Finding the pressure for a set mean nearest-neighbour distance in Au2S (Pn-3m)

Here, SevenNet-0+D3(BJ) calculations in SevenNet locate the pressure that gives Au2S (Pn-3m) a mean nearest-neighbour distance of 2.2487 Å to within 0.0030 Å. Runs are possible at 0, 1.5, 3 and 6 GPa only.

The initial setting is 0 GPa, and the result is 2.2799 Å. So far the result is too high, and pressure usually brings the atoms closer together. The next run therefore uses 1.5 GPa and yields 2.2628 Å. A straight line through the two latest results meets the target near 2.7 GPa. The closest available setting is 3 GPa, which gives 2.2487 Å. With this result inside the tolerance, the search concludes after three runs.

All runs appear below in the sequence in which they were carried out.

| pressure (GPa) | mean nearest-neighbour distance (Å) |
|---|---|
| 0 | 2.2799 |
| 1.5 | 2.2628 |
| 3 | 2.2487 |